Search over biaxial strain in the (0001) plane for a given maximum atomic spin moment in NaTiBrN (R3m)

Calculations with PBEsol in GPAW serve to determine the biaxial strain in the (0001) plane at which NaTiBrN (R3m) reaches a maximum atomic spin moment of 0.702 μB, within 0.005 μB. Calculations can be carried out only at the following settings: -1.5, 0, +1.5 and +3 %.

At 0 %, the first run gives 0.654 μB. Since the value is too low and a single run gives no direction, a second run follows at +1.5 %, giving 0.688 μB. Since the last step was too small, the next run goes further, to +3 %, and gives 0.700 μB. The search is complete, since this value is within the tolerance.